Selecting among crystals of space group I4mm by mean nearest-neighbour distance

To find which of 9 crystals of space group I4mm reaches a mean nearest-neighbour distance of 2.68 Å within 0.03 Å, the candidates are calculated one after another with Quantum ESPRESSO at the PBE level. For all candidates the mean atomic mass is available in advance, as the following table shows.

| candidate | mean atomic mass (u) |
|---|---|
| Cs2YInBrCl5 | 72.67 |
| AlGaInN3 | 42.26 |
| AlIn4As4P | 81.69 |
| TiWO5 | 44.53 |
| Al3NiW | 64.70 |
| CoPdRuSi6 | 48.33 |
| VW2Si5Ge | 70.19 |
| ZrWO5 | 50.72 |
| HfWO5 | 63.19 |

The choice of candidates was guided by earlier results for crystals of space group I4mm, in which a higher mean atomic mass is mostly accompanied by a larger mean nearest-neighbour distance.

1. Beginning with CoPdRuSi6, one obtains a mean nearest-neighbour distance of 2.38 Å.
2. Because the last value is too low, HfWO5 is chosen next for its higher mean atomic mass of 63.19 u, yielding 1.88 Å.
3. With HfWO5 the search moves away from the target, which indicates that the mean atomic mass alone does not decide the outcome. As the result falls short of the target, the search turns to a crystal with a higher mean atomic mass, namely AlIn4As4P (81.69 u), and obtains 2.70 Å.

As this result meets the target within the tolerance, this crystal is the one being looked for, and the search was complete after three runs.